Which of 11 films that contain oxygen has an ionisation energy of 7.04 eV, within 0.09 eV? We calculate the ionisation energy one candidate at a time with PBE+D3(BJ) in VASP 6.6.1. These calculations start from structures that had already been relaxed with PBEsol.

Earlier calculations give the following values of band gap for the candidates:

```
candidate	crystal structure	film	band gap (eV)
Mg2Ge3O8(100)	–	10 Å, Mg at the surface	3.20
ZnO(001)	rock salt	10.7 Å	0.80
InCuO2(11-20)	R-3m	9.9 Å	0.31
Bi2SO2(100)	I4/mmm	3.8 Å	1.70
Ba2PbO4(001)	I4/mmm	19.9 Å	1.37
Cu2O(111)	Pn-3m	9.8 Å	0.55
SiGeO4(100)	Pmn2_1	8.4 Å	1.12
BeO(110)	P4_2/mnm	11.4 Å	1.60
MgSnO3(0001)	R-3	18.8 Å	2.90
CdBiBrO2(010)	P2_1/m	8.4 Å	2.88
Al2O3(0001)	R-3c	6.5 Å	5.07
```

The choice is guided by earlier results for films that contain oxygen, where a larger band gap mostly went along with a higher ionisation energy.

Candidate one: Bi2SO2(100). Result: 4.94 eV. That's too low, so next is a crystal with a larger band gap: Al2O3(0001), at 5.07 eV. It gives 7.08 eV. This crystal meets the target, and the search ends after two runs.